Which of 12 crystals of space group C2/m that contain phosphorus has a density of 8.5 g/cm³, within 0.2 g/cm³? We calculated the density one candidate at a time with MACE-MPA-0 in MACE.

The candidates and their known mean atomic mass are as follows.

```
candidate	mean atomic mass (u)
LaCoP3	58
BaSnP2O8	37
Ta2As3P	103
YSc3In2P3N3	49
TaAsP	96
TaNbP2	84
Ta3Nb4P7	81
AgPS3	47
Co3Bi2P2	94
Y4PIO4	58
YSc3In2P6	53
Ni2AsP	56
```

For crystals of space group C2/m that contain phosphorus, earlier results show a higher density mostly where the mean atomic mass is higher, so this trend guides the search.

We started with Co3Bi2P2, which gives 9.2 g/cm³. The result exceeds the target, so the next choice was Ta3Nb4P7, with its lower mean atomic mass of 81 u. It gives 8.5 g/cm³. The search ends with Ta3Nb4P7, whose value of 8.5 g/cm³ meets the target after two runs.